Tuning the mean nearest-neighbour distance of In3Ag3Bi2 (Pm) by pressure

At what pressure does the mean nearest-neighbour distance of In3Ag3Bi2 (Pm) reach 2.878 Å, within 0.005 Å? Calculations with PBEsol in VASP were used to find out. Bear in mind that we can only look at 0, 1.5, 3, 4.5 and 6 GPa, since those are the settings for which runs can be done here.

A first calculation at 3 GPa yields 2.853 Å. The value so far is too low. Since pressure usually brings the atoms closer together, the next setting to try is 0 GPa, which gives 2.891 Å.

A straight-line estimate through the last two runs lands at about 1.0 GPa. Since 1.5 GPa is the nearest available setting, that was run next, giving 2.867 Å. No setting reaches the target within the tolerance. The target of 2.878 Å lies between the results for 0 GPa and 1.5 GPa, which are neighbours, but neither is close enough. The nearer one is 1.5 GPa, with 2.867 Å. A straight line between the two results would hit the target at about 0.8 GPa.

For reference, here are the runs from this entry in the order in which they were done.

```
pressure (GPa)  mean nearest-neighbour distance (Å)
3                                             2.853
0                                             2.891
1.5                                           2.867
```